The net spin moment per atom of films that contain iron and a search for a target value

Using CP2K with PBE, the net spin moment per atom is calculated for one candidate at a time, to find which of 9 films that contain iron has a value of 1.75 μB, within 0.06 μB. Before these calculations, the crystal structures were relaxed with PBEsol, which is another method.

The following table shows the density of states near the Fermi level of the candidates, which is known from earlier calculations.

```
candidate       crystal structure                     film  DOS within 0.2 eV of the Fermi level (states/eV per atom)
Fe3Ni2(001)                  Immm                    6.6 Å                                                        0.9
SrFeCuO3(010)                Amm2                    3.9 Å                                                        0.3
Fe2PdPt(110)                 Pmmm                    6.5 Å                                                        0.8
Ga2Fe3B10(010)                  –   8 Å, Ga at the surface                                                        0.2
Hf2Fe3Co5(110)                  –  10 Å, Hf at the surface                                                        0.6
Fe2Co(010)                   Fmmm                    4.0 Å                                                        0.8
GaFe6Sn(0001)                   –   8 Å, Ga at the surface                                                        0.8
FeB(001)                     Pnma                    4.0 Å                                                        0.3
Fe6AuPt(111)                    –   8 Å, Au at the surface                                                        1.1
```

Among films that contain iron, a higher density of states near the Fermi level has mostly been found together with a larger net spin moment per atom in earlier results, so this helped decide which candidate to try next.

The first candidate is FeB(001), and its net spin moment per atom comes out as 1.01 μB. Since the result is below the target, a crystal with a higher density of states near the Fermi level is chosen next. This is Hf2Fe3Co5(110), whose density of states near the Fermi level is 0.6 states/eV per atom, and it gives 1.36 μB. A linear estimate points to a density of states near the Fermi level of about 0.9 states/eV per atom. Among the remaining crystals, Fe3Ni2(001) is closest (0.9 states/eV per atom). For it, 1.96 μB is found. Since the result is above the target, a crystal with a lower density of states near the Fermi level is chosen next. This is Fe2PdPt(110), whose density of states near the Fermi level is 0.8 states/eV per atom, and it gives 1.72 μB. Since this lies within the tolerance, this crystal is the one being searched for.